Finding a crystal with a given formation energy among crystals that contain scandium

Which of 11 crystals that contain scandium has a formation energy of −3.136 eV/atom, within 0.090 eV/atom? Calculations in SIESTA 5.4.2 with RPBE answer this, one candidate after another. The volume per atom of every candidate is known from earlier calculations. It is shown below.

```
candidate,volume per atom (Å³)
CsScWMoO8 (P3m1),22.4
KScHf2O6 (Amm2),14.4
ScAlN2 (Pna2_1),12.6
LaSc2BiO6 (R32),13.9
ScSi (Cmcm),18.5
Sc2GeTe4 (Cmme),30.9
Sc3InO6 (R3),12.6
YScN2 (P4/mmm),13.5
ScTaO4 (P2/c),12.1
Lu2Mg9Sc (P-3m1),24.7
LaYSc2O6 (R3),15.1
```

We use a rule from earlier results for crystals that contain scandium. In these crystals, the formation energy mostly rises with the volume per atom. So a larger volume per atom points to a higher formation energy. The first crystal tried is KScHf2O6. The result is −3.026 eV/atom. Since the result is too high, the next candidate has a smaller volume per atom. It is LaSc2BiO6, whose volume per atom is 13.9 Å³. The calculation gives −2.805 eV/atom. The result for LaSc2BiO6 moved away from the target. This goes against the rule of thumb. So the volume per atom is not all that counts. The search goes on. Since the result is too high, the next candidate has a smaller volume per atom. It is ScTaO4, whose volume per atom is 12.1 Å³. The calculation gives −3.109 eV/atom. This is within the tolerance of the target. This crystal is the one we were looking for.